Target: a density of 9.740 g/cm³, within 0.200 g/cm³, among 8 crystals of four elements. Each candidate is calculated in turn with PBEsol in VASP. The mean atomic mass of each candidate is already known:

| candidate | mean atomic mass (u) |
|---|---|
| LaYSc2O6 (R3) | 41 |
| FeCoNi3Pt3 (P-4m2) | 110 |
| Y3Al2InN6 (P3m1) | 43 |
| HfTiNbN3 (P3m1) | 60 |
| Y2VAlO7 (Cm) | 33 |
| K2AgBiI6 (Fm-3m) | 116 |
| Sc2InBiN4 (P4/mmm) | 59 |
| Hg4PbSe2S3 (I4mm) | 126 |

The choice is guided by earlier results for crystals of four elements: where the mean atomic mass is higher, the density is mostly higher as well.

1. LaYSc2O6 comes first and gives 4.808 g/cm³.
2. This is too low, so a crystal with a higher mean atomic mass is next: FeCoNi3Pt3, at 110 u. It gives 14.601 g/cm³.
3. This is too high, so a crystal with a lower mean atomic mass is next: HfTiNbN3, at 60 u. It gives 9.613 g/cm³.

The result is within tolerance, and the search ends with this crystal after three runs.